Calculations with WC (SIESTA 5.4.2) were used to establish which pressure brings the minimum direct gap of HfSiC2 (P6_3mc) to 0.969 eV, with a tolerance of 0.006 eV. Only the settings 0, 2.5, 5, 7.5 and 10 GPa were accessible in the calculations.

At 0 GPa, the initial value is 1.056 eV. Here the opening run sat at a limit of the range and came out too high. The search therefore turns to the remaining side, where 5 GPa gives 1.000 eV.

The linear estimate based on the last two runs is about 7.8 GPa. Running at the nearest available setting, 7.5 GPa, yields 0.971 eV. The result meets the target of 0.969 eV within the tolerance, which ends the search.